# Determination of the strain along [0001] under uniaxial stress that sets the density of GaN (wurtzite)

Question: at which strain along [0001] under uniaxial stress does the density of GaN (wurtzite) reach 5.818 g/cm³, within 0.007 g/cm³? Calculations with PBE in CP2K are used to answer it. For this search, runs are limited to -2, -1, 0, +1 and +2 %.

Run 1 is made at 0 %. Result: 5.840 g/cm³. +2 % is chosen next because the value so far is too high and stretching a crystal usually lowers its density. It gives 5.765 g/cm³. By a linear estimate through the last two points, the target lies at about +0.6 %. The next run uses +1 % and yields 5.803 g/cm³. The search stops here without success. 5.818 g/cm³ falls between the results for 0 % and +1 %, which are adjacent settings, and neither comes within the tolerance. The nearest value, 5.803 g/cm³, belongs to +1 %. Interpolating linearly gives about +0.6 % for the target.

For reference, the runs described above are listed below in order of execution.

| strain (%) | density (g/cm³) |
|---|---|
| 0 | 5.840 |
| 2 | 5.765 |
| 1 | 5.803 |